The aim is to find which of 10 films that contain phosphorus has an ionisation energy of 8.24 eV, within 0.04 eV, calculating one candidate at a time with PBEsol in GPAW. From earlier calculations, mean nearest-neighbour distance is already known for each candidate:

| candidate | crystal structure | film | mean nearest-neighbour distance (Å) |
|---|---|---|---|
| AlP(110) | zinc blende | 9.7 Å | 2.35 |
| AlPO4(001) | P2_1 | 4.5 Å | 1.58 |
| In4AsP3(010) | Cm | 10.5 Å | 2.53 |
| AlBP2(11-20) | R3m | 7.0 Å | 2.04 |
| Al2AsP(11-20) | P3m1 | 5.9 Å | 2.37 |
| In3SbAsP(100) | Imm2 | 10.9 Å | 2.61 |
| Ga4As3P(010) | Cm | 8.0 Å | 2.40 |
| In3AsP2(100) | I-4m2 | 6.3 Å | 2.55 |
| In2AsP(11-20) | P3m1 | 6.3 Å | 2.55 |
| KZnP(11-20) | P6_3/mmc | 6.1 Å | 2.55 |

Guiding the choice is a rule from earlier results for films that contain phosphorus: as mean nearest-neighbour distance rises, ionisation energy mostly falls.

1. The first candidate is Al2AsP(11-20), with an ionisation energy of 5.58 eV.
2. Since the result is too low, AlBP2(11-20) is chosen next for its smaller mean nearest-neighbour distance of 2.04 Å, and it gives 5.39 eV.
3. This moved away from the target. Clearly mean nearest-neighbour distance is not the only factor, as AlBP2(11-20) shows, and the search continues. Since the result is too low, AlPO4(001) is chosen next for its smaller mean nearest-neighbour distance of 1.58 Å, and it gives 8.27 eV.

Here the result is within the tolerance around the target 8.24 eV, so this is the crystal sought.